### Target minimum direct gap in crystals of space group Cm

Candidates: 12 crystals of space group Cm. Target minimum direct gap 2.6 eV ± 0.1 eV. One calculation per candidate, LDA, GPAW 26.7.0. Structures relaxed beforehand with r2SCAN. Listed below: candidates and mean atomic mass (known beforehand).

```
candidate,mean atomic mass (u)
Ge2Bi2Te4S,122.9
GaAl3N4,25.8
AlGaIn2O6,42.2
Ge2Sb2Te3S2,92.9
Zn5PbSe3S3,72.3
YScAl4N6,27.2
Sc5InN6,35.3
Al4As3P,45.5
Sc2Al3InCd3O12,38.8
Zn2Cd3HgS6,71.7
Cu2HgSiTeSeS2,78.3
Al4GaB3P8,28.6
```

For crystals of space group Cm, earlier results give a trend: where the mean atomic mass is higher, the minimum direct gap is mostly smaller. The choice of candidates follows this. Began with Zn5PbSe3S3, which gives 1.3 eV. To bring the result up, Al4GaB3P8 is calculated next, with a lower mean atomic mass of 28.6 u. It gives 0.8 eV. Al4GaB3P8 moved the result away from the target, against the rule of thumb. Mean atomic mass does not decide alone. Search continues. To bring the result up, GaAl3N4 is calculated next, with a lower mean atomic mass of 25.8 u. It gives 3.6 eV. Above target. The next candidate, YScAl4N6, has a higher mean atomic mass of 27.2 u and returns 2.6 eV. Accepted as the crystal looked for. Total: four runs.